Problem: at which biaxial strain in the plane normal to [001] does the band gap of TiO2 (anatase) reach 2.06 eV, within 0.01 eV? Calculations with PBE in the unnamed plane-wave code answer this. Runs can be carried out at 0, +0.6, +1.2, +1.8, +2.4 and +3 % and at no other setting.

At +2.4 %, the first run yields 1.94 eV.

The value lies below the target. With only one run, the direction is unknown, so +0.6 % is tried next. It yields 2.07 eV.

The tolerance is met, so no further run is needed.

Interpolation between the runs gives about +0.738 % for exactly 2.06 eV.